I ran PBEsol in Quantum ESPRESSO to find the biaxial strain in the (0001) plane at which SrGaSnH (P3m1) reaches a minimum direct gap of 0.700 eV. The tolerance was 0.020 eV. The runs are limited to -0.8, 0, +0.8 and +1.6 %.

At 0 %, the first result is 0.606 eV. That lies below the target. A second run at +1.6 % was needed to find the direction. It gives 0.390 eV. The linear estimate from the last two runs is about −0.70 %. I used −0.8 %, the closest setting, and got 0.713 eV. That is close enough to the target of 0.700 eV, and I stopped there.

Here are all the runs, in the order I made them.

| strain (%) | minimum direct gap (eV) |
|---|---|
| 0 | 0.606 |
| 1.6 | 0.390 |
| −0.8 | 0.713 |